We screen 9 crystals of space group R3m that contain germanium for a transverse speed of sound of 4.29 km/s, with a tolerance of 0.08 km/s. Each calculation uses PBEsol in VASP and treats a single candidate. The mean atomic mass is already known for every candidate, as listed below.

| candidate | mean atomic mass (u) |
|---|---|
| Si3Ge | 39.22 |
| GeSe | 75.80 |
| GeS | 52.34 |
| CsGeCl3 | 62.38 |
| CdGeN2 | 53.26 |
| GeSn2N4 | 52.30 |
| HfSiGe4N8 | 43.51 |
| GeTe | 100.11 |
| GeSnTeSe | 99.48 |

Earlier results for crystals of space group R3m that contain germanium show that a higher mean atomic mass mostly goes with a lower transverse speed of sound. This trend guides the choice of candidates.

We start with GeSnTeSe, which gives 2.18 km/s. The result undershoots. A lower mean atomic mass should help, so we take GeSn2N4 (52.30 u). It returns 3.91 km/s. A straight line through the last two results puts the target at a mean atomic mass of about 41.94 u. Among the remaining candidates, HfSiGe4N8 comes nearest, at 43.51 u. It gives 4.13 km/s. This falls short of the target. The next candidate has a lower mean atomic mass. We choose Si3Ge, with 39.22 u, which yields 4.35 km/s. It matches 4.29 km/s within the tolerance. The search ends after four runs.